The target is a bulk modulus of 79.6 GPa, within 10.0 GPa. The candidates are 13 crystals of two elements. They are calculated one after the other with LDA in the unnamed code. The table lists the formation energy of each candidate from earlier calculations.

| candidate | structure | formation energy (eV/atom) |
|---|---|---|
| ZnTe | zinc blende | -0.39 |
| CdAg | P4/mmm | -0.08 |
| TaPt3 | Cu3Au type | -0.56 |
| GePb3 | P2/m | 0.11 |
| Si7Ge3 | Cm | 0.01 |
| HgTe | zinc blende | -0.14 |
| TiNi5 | F-43m | -0.26 |
| AlAs | wurtzite | -0.47 |
| IrO2 | Pa-3 | -1.10 |
| WMo | CsCl type | -0.01 |
| WSi2 | I4/mmm | -0.44 |
| LiPd7 | Fm-3m | -0.17 |
| GeSn | zinc blende | 0.03 |

Earlier work on crystals of two elements links formation energy to bulk modulus. A higher formation energy mostly comes with a lower bulk modulus. The choice of candidates follows this. We start with LiPd7, which gives 198.3 GPa. Too high. Next comes GePb3, whose formation energy is higher at 0.11 eV/atom. Its result is 48.6 GPa. The last two results, joined by a straight line, suggest a formation energy of about 0.05 eV/atom. Next is GeSn, whose formation energy of 0.03 eV/atom comes nearest. It gives 56.1 GPa. Below target. We move to a lower formation energy and calculate WMo, at -0.01 eV/atom. This gives 313.3 GPa. This is too high. The next candidate should have a higher formation energy. Si7Ge3, at 0.01 eV/atom, gives 89.6 GPa. This crystal meets the target. No further candidates are needed.